## A crystal with a given elastic constant C12 among crystals of three elements

The aim is to find, among 9 crystals of three elements, one with an elastic constant C12 of 157 GPa ± 5 GPa. Candidates are calculated one by one with CHGNet 0.3.0 in the chgnet package.

Earlier calculations provide the volume per atom for all candidates. They are listed here.

| candidate | structure | volume per atom (Å³) |
|---|---|---|
| SrRuO3 | cubic perovskite | 12.6 |
| BaTaO3 | cubic perovskite | 14.1 |
| CrWO6 | Fm-3m | 13.2 |
| InAlSb2 | P3m1 | 33.2 |
| TiNiO3 | R-3 | 10.4 |
| ScAsO4 | I-4 | 22.1 |
| ZnAl2O4 | spinel | 9.8 |
| W2MoO9 | P-3m1 | 14.4 |
| CsSnF3 | cubic perovskite | 21.6 |

Earlier data on crystals of three elements show a trend. A larger volume per atom mostly comes with a lower elastic constant C12.

1. A first calculation on SrRuO3 gives 121 GPa.
2. Too low. Next is ZnAl2O4, whose volume per atom is smaller at 9.8 Å³. The result is 155 GPa.

This meets the target. ZnAl2O4 gives 155 GPa. The search took two runs.